I am searching 11 oxygen vacancies for a defect formation energy of 5.850 eV, within 0.200 eV, calculating one candidate at a time with PBE in Quantum ESPRESSO. Listing the maximum shift of a host atom of each candidate, taken from calculations done before:

```
candidate  crystal structure                                               defect  max. shift of a host atom (Å)
Cd2SeSO8                  Pm            O vacancy (site 2 of 6), cell of 23 atoms                          0.445
LaAlO3                I4/mcm            O vacancy (site 2 of 2), cell of 39 atoms                          0.029
ScTaO4                  Cmmm  O vacancy (next to 2 Sc and 1 Ta), cell of 23 atoms                          0.158
HfIrRu2O8               Pmmm  O vacancy (next to 2 Hf and 1 Ir), cell of 23 atoms                          0.303
Zn2CdO3                 P3m1            O vacancy (site 1 of 6), cell of 35 atoms                          0.298
CsClO4                 F-43m                          O vacancy, cell of 23 atoms                          0.545
BaCaTi2O6               P4mm            O vacancy (site 3 of 4), cell of 29 atoms                          0.363
Li2CdGeO4             C222_1           O vacancy (next to 1 Ge), cell of 31 atoms                          0.493
ScAl3O6                   Cm  O vacancy (next to 2 Al and 1 Sc), cell of 29 atoms                          0.138
V2Mn2O7                 C2/m            O vacancy (2-fold site), cell of 32 atoms                          0.444
ZrHfGe2O8                I-4            O vacancy (site 1 of 2), cell of 23 atoms                          0.321
```

I go by a trend among oxygen vacancies: a larger maximum shift of a host atom usually comes with a lower defect formation energy.

Candidate 1 is the O vacancy in CsClO4. Result: 0.265 eV. That is too low, so next is a crystal with a smaller maximum shift of a host atom: the O vacancy in ScTaO4, at 0.158 Å. It gives 6.496 eV. To bring the value down I chose the O vacancy in Zn2CdO3, whose maximum shift of a host atom of 0.298 Å is larger. Its result is 1.890 eV. The search turns up nothing further. What I have so far, together with the rule behind the search, places the wanted maximum shift of a host atom between 0.158 Å and 0.298 Å. I have no untried candidate in that range. My closest result remains 6.496 eV, for the O vacancy in ScTaO4.